### Tuning the mean nearest-neighbour distance of WSnSe4 (P2/m) by varying the pressure

The task is to find the pressure that gives WSnSe4 (P2/m) a mean nearest-neighbour distance of 2.582 Å within 0.001 Å. Each run is a rev-vdW-DF2 calculation in CP2K 2026.2. The set of possible settings is fixed: 0, 1, 2 and 4 GPa.

A first calculation at 0 GPa returns 2.593 Å. So far the value is too high. The next setting follows from the fact that pressure usually brings the atoms closer together, which points to 1 GPa. Its result is 2.587 Å. A straight line through the last two runs reaches the target at about 1.8 GPa. The nearest available setting is 2 GPa, which gives 2.582 Å. With this result inside the tolerance, the search is complete after three runs.